Band gap as a criterion for choosing among crystals of space group P-3m1

For 10 crystals of space group P-3m1, the band gap is not yet known. The crystal that reaches 0.7 eV, within 0.1 eV, is located by calculating the candidates successively with LDA+U in SIESTA. The table below gives, for each candidate, the mean nearest-neighbour distance obtained in earlier calculations.

```
candidate,mean nearest-neighbour distance (Å)
Ca2NiPtO6,1.9821
AlInCu2O4,1.8831
ScAlCu2O4,1.8675
Sr2NiPtO6,2.0323
AlInCu2Se4,2.3562
TiGeO4,1.7533
ScInCu2O4,1.8928
AlInCu2S4,2.2228
ScGaCu2O4,1.8742
AlGaCu2O4,1.8610
```

Earlier results for crystals of space group P-3m1 show that those with a larger mean nearest-neighbour distance mostly have a smaller band gap. This guides the choice of candidates. For AlInCu2S4, the first candidate, the calculation yields 1.2 eV. Being too high, this result points to a crystal with a larger mean nearest-neighbour distance. The choice falls on AlInCu2Se4 (2.3562 Å), which yields 0.7 eV. This value agrees with the target of 0.7 eV within the tolerance, so this crystal is the one sought.